### Adjusting biaxial strain in the (010) plane to reach a chosen volume per atom in TaNbO5 (P2/m)

The aim of this search is to find the biaxial strain in the (010) plane at which the volume per atom of TaNbO5 (P2/m) reaches 11.90 Å³, within 0.01 Å³. Each setting is checked by a calculation with PET-OMAD-S+D3(BJ) in UPET 0.3.1. Calculations are limited to a fixed set of settings, namely -1.5, -1, -0.5 and 0 %.

The search begins at -0.5 %, where the calculation gives 12.00 Å³.

The value obtained so far is too high. Because stretching a crystal usually gives it more volume, the search moves to -1 %, which gives 11.90 Å³.

Since the result falls inside the tolerance, the search is complete after two runs.